## Target volume per atom for LuRu3C (Pm-3m), varying the biaxial strain in the (110) plane

This search looks for the biaxial strain in the (110) plane that brings the volume per atom of LuRu3C (Pm-3m) to 13.607 Å³, within 0.040 Å³, using PBEsol in VASP 6.6.1. Calculations are available at -2.4, -1.2, 0, +1.2 and +2.4 % and at no other settings.

Run one is at -2.4 % and gives 13.206 Å³. Next run: 0 %, chosen because the value is too low and stretching a crystal usually gives it more volume. It gives 13.610 Å³. This is within the tolerance, so the search ends.